### Selecting from crystals of three elements by their effective hole masses

Which of 16 crystals of three elements has an effective hole mass of 0.467 mₑ, within 0.040 mₑ? To find out, the effective hole mass is calculated with r2SCAN+rVV10 in VASP for one candidate at a time. The table that follows lists the minimum direct gap of each candidate, taken from earlier calculations.

```
candidate,minimum direct gap (eV)
SrMgO2 (P4/mmm),2.6
Ge3Te2Se (P3m1),0.7
Mo2SeS3 (P2_1/m),1.5
B2PN (C2/m),1.5
Ce2HfO6 (P-3m1),1.9
TaGaC2 (P6_3mc),1.5
Al2GaSb3 (Imm2),1.4
AlHO2 (Pmn2_1),7.0
LiCdP (half-Heusler),1.1
Sn8TeSe7 (Cm),1.1
Hg2WO4 (C2/c),2.1
BePbS2 (P-6m2),1.4
Ge4TeSe3 (P2_1/m),0.9
InB2N3 (Cmcm),1.1
TaFeSb (half-Heusler),1.7
Sc2TeSe2 (R3m),1.4
```

For crystals of three elements, earlier results link a larger minimum direct gap to a larger effective hole mass in most cases. The choice of the next candidate follows this rule. Calculated first, Ge3Te2Se has an effective hole mass of 0.214 mₑ. With the last value too low, Mo2SeS3 is taken next, as its minimum direct gap (1.5 eV) is larger. The calculation yields 0.817 mₑ. Fitting a straight line to the last two results gives about 1.0 eV as the minimum direct gap for the target. With 0.9 eV, Ge4TeSe3 is the nearest candidate left, and it comes out at 0.455 mₑ. That matches the target of 0.467 mₑ within the tolerance, so this is the crystal that was looked for.